Which of these 10 films with (001) faces that contain sulfur has a work function of 4.458 eV, give or take 0.060 eV? We work through them one by one with PBE runs in the unnamed plane-wave code. Each candidate's mean nearest-neighbour distance is known from previous calculations and listed below.

```
candidate     crystal structure                    film  mean nearest-neighbour distance (Å)
Pb3Se2S(001)               Immm                   6.5 Å                                2.975
GaMo4S8(001)              F-43m                  14.7 Å                                2.329
Ti3Se2S(001)                  –   9 Å, S at the surface                                2.509
S(001)                     Cmmm                   7.7 Å                                2.364
TaTeS(001)                F-43m                   5.3 Å                                2.540
TeS2(001)                     –  10 Å, S at the surface                                2.581
YbS(001)              rock salt                   8.5 Å                                2.751
CoMo2S4(001)               C2/m                  10.8 Å                                2.271
NbPS(001)                  Immm                  12.0 Å                                2.465
RuS2(001)                  Pnnm                   3.6 Å                                2.209
```

In earlier results for films with (001) faces that contain sulfur, those with a larger mean nearest-neighbour distance mostly showed a smaller work function. So we lean on the mean nearest-neighbour distance when choosing. The first run is TeS2(001), giving 6.269 eV. Too high, so we chose Pb3Se2S(001), with a larger mean nearest-neighbour distance of 2.975 Å. It gives 4.479 eV. This is the crystal we were looking for, found after two runs.